The lattice parameter a of ZrO2 (fluorite) should come to 5.078 Å, within 0.004 Å. The question is which pressure achieves this, and SevenNet-0 calculations in SevenNet settle it. Runs were possible at a fixed set of values, namely 0, 2.5, 5, 7.5 and 10 GPa.

We start at 2.5 GPa. The result is 5.131 Å. The value stands too high at this point. Because pressure usually shortens the lattice parameters, the right move is clear. The search goes to 7.5 GPa. There it finds 5.095 Å. Following a straight line through the last two points leads to about 9.9 GPa. The nearest setting on offer is 10 GPa, and it yields 5.079 Å. This result is close enough to the target of 5.078 Å. The search is over after three runs.